This search finds the biaxial strain in the (001) plane that brings the minimum direct gap of GeO2 (rutile) to 2.17 eV, with a tolerance of 0.01 eV. All runs were done with r2SCAN in VASP 6.6.1. Only the settings 0, +0.5, +1 and +1.5 % can be used here, so any value in between has to be judged from these runs.

We start at 0 %. This gives 2.28 eV.

Starting from an extreme setting, the first result was too high. Settings on that side are exhausted by definition, so we move inward to +0.5 %. The result there is 2.22 eV.

A straight line through the last two runs reaches the target at about +0.92 %. The nearest available setting is +1 %, which gives 2.17 eV.

That meets the target within the tolerance, which ends the search after three runs.